### Finding a crystal with a wanted electron affinity among films with (010) faces

Among 11 films with (010) faces, which reaches an electron affinity of 1.620 eV to within 0.100 eV? Calculations with GPAW 26.7.0 at the PBEsol level, one crystal at a time, decide it.

Earlier calculations give the band gap of each candidate:

| candidate | crystal structure | film | band gap (eV) |
|---|---|---|---|
| Ga3SbAs2(010) | Imm2 | 18.5 Å | 0.51 |
| AlGa3SbAs3(010) | Cm | 10.2 Å | 0.57 |
| Y2Si2O7(010) | P2_1/c | 5.4 Å | 3.76 |
| NaSc2AgO4(010) | C2/m | 6.4 Å | 2.76 |
| LiC(010) | Immm | 16.9 Å | 2.63 |
| Ga5InAs6(010) | Cm | 12.2 Å | 0.80 |
| Bi4Te3S3(010) | Cm | 4.2 Å | 1.37 |
| BaTiAg2Se4(010) | I222 | 11.2 Å | 0.68 |
| BaCl2(010) | Pnma | 9.3 Å | 5.02 |
| Al5InAs3P3(010) | Cm | 17.9 Å | 0.85 |
| Al5As3P2(010) | Cm | 5.9 Å | 0.27 |

Earlier results for films with (010) faces show that those with a larger band gap mostly have a smaller electron affinity, which guides the choice.

Starting with Ga5InAs6(010), the electron affinity comes out as 4.138 eV.

Above the target, hence Y2Si2O7(010) next, whose band gap of 3.76 eV is larger. Result: 2.523 eV.

Too high. Next is BaCl2(010), with the larger band gap of 5.02 eV, giving 1.650 eV.

That matches 1.620 eV within tolerance, and this crystal is the one looked for, found after three runs.